Tuning the volume per atom of ZrGa6W (C2/m) by biaxial strain in the (010) plane

Using MACE 0.3.16 with MACE-MPA-0, we searched for the biaxial strain in the (010) plane that brought the volume per atom of ZrGa6W (C2/m) to 15.81 Å³, within a tolerance of 0.03 Å³. Only the settings -2, -1, 0, +1 and +2 % were available for the calculations.

The search began at -1 %, which gave 15.96 Å³.

Because stretching a crystal usually gives it more volume and the last result was too high, the search proceeded to -2 %. This run gave 15.81 Å³.

The target of 15.81 Å³ was thus met within the tolerance, and no further runs were made.